**Which volume per atom gives Ge (fcc) the wanted pressure**

The aim is to find the volume per atom at which Ge (fcc) has a pressure of −3.3 GPa, to within 0.6 GPa. Calculations use revPBE in the unnamed code. Only the settings 18.332, 19.129, 21.52 and 22.317 Å³ can be computed, and the search is restricted to them.

A first run at 22.317 Å³ yields −5.1 GPa. Setting 21.52 Å³ is tried next and gives −3.7 GPa. The choice follows from the last result being too low, since a smaller volume means a higher pressure. That meets the target of −3.3 GPa within the tolerance. The search ends after two runs.